Calculations with PBEsol in VASP are used to determine the biaxial strain in the (001) plane at which the density of FeNiB (Ima2) equals 7.85 g/cm³, within a tolerance of 0.02 g/cm³. Runs are available at 0, +1.2, +2.4 and +3.6 % and at no other settings.

The run at 0 % serves as a starting point and gives 8.04 g/cm³.

It is known that stretching a crystal usually lowers its density. With the present value too high, the search therefore continues with +2.4 %, and the result is 7.84 g/cm³.

Since this is within the tolerance, the search is complete.

Exactly 7.85 g/cm³ would be expected at about +2.28 %, by interpolation between the runs.